Search over 10 crystals of space group P-6m2 for a minimum direct gap of 3.25 eV, to within 0.10 eV. Calculations: r2SCAN in the unnamed code, one crystal at a time.

The mean atomic mass of each candidate is already known:

| candidate | mean atomic mass (u) |
|---|---|
| Rb3K3Bi2 | 99.0 |
| Sc2AlBiO6 | 42.2 |
| KCdCO3F | 32.9 |
| ScAlGa2O6 | 30.7 |
| ZnCdO2 | 52.4 |
| La2BeAs2Te | 94.0 |
| KCaCO3F | 22.6 |
| GeSnO4 | 42.6 |
| CsBa2AsBr2 | 107.0 |
| La2BeSb2Se | 101.6 |

For crystals of space group P-6m2, a higher mean atomic mass has mostly gone with a smaller minimum direct gap in earlier results. This guides the choice here.

Began with CsBa2AsBr2 and got 1.36 eV. Too low, so next a crystal with a lower mean atomic mass: ZnCdO2 (mean atomic mass 52.4 u), which gives 0.51 eV. Against the rule of thumb, ZnCdO2 ends up further from the target. Evidently the mean atomic mass alone does not decide it. Continuing the search. Result below target. Next candidate KCaCO3F, whose mean atomic mass of 22.6 u is lower. It gives 4.98 eV. The last two results, joined by a straight line, meet the target at a mean atomic mass of about 34.1 u. Of the remaining crystals, KCdCO3F (32.9 u) is closest. It gives 2.68 eV. Linear estimate from the last two results: target near a mean atomic mass of 30.3 u. Closest remaining candidate is ScAlGa2O6 (30.7 u). Result: 3.30 eV. This is the crystal sought (target 3.25 eV). Search stopped after five runs.